# Searching crystals that contain sodium for a target refractive index

Which of 14 crystals that contain sodium has a refractive index of 2.104, within 0.030? We calculate the refractive index one candidate at a time with PBEsol in VASP.

Previous calculations supply the minimum direct gap for all candidates. We list them here.

| candidate | structure | minimum direct gap (eV) |
|---|---|---|
| KNaTe | Pnma | 1.98 |
| Cs2NaScI6 | Fm-3m | 2.23 |
| Na2CuBr3 | P-3m1 | 1.38 |
| NaAgBr2 | P4/mmm | 2.51 |
| NaLiAl2O4 | C222_1 | 4.06 |
| BaNaHfNbO6 | F-43m | 2.44 |
| NaNbO3 | Pnma | 2.03 |
| Na3CaLuSe4 | P-43m | 2.54 |
| NaReO4 | I4_1/a | 3.50 |
| KNa2AgO2 | I4mm | 2.26 |
| NaAlO2 | P4_12_12 | 3.63 |
| Na2HgS2 | I4/mmm | 1.83 |
| Na2BH4ClO4 | P4/nmm | 4.64 |
| Na2BrCl | P4/mmm | 4.47 |

We choose candidates using a trend from earlier results for crystals that contain sodium: where the minimum direct gap is larger, the refractive index is mostly lower.

First comes Na2BH4ClO4, with a result of 1.566. The value falls short, and NaAgBr2 (minimum direct gap 2.51 eV, which is smaller) comes next, giving 2.166. Fitting a straight line to the last two results gives about 2.73 eV for the minimum direct gap. The closest candidate left is Na3CaLuSe4 (2.54 eV), which yields 2.089. So this crystal is the one we look for, found after three runs.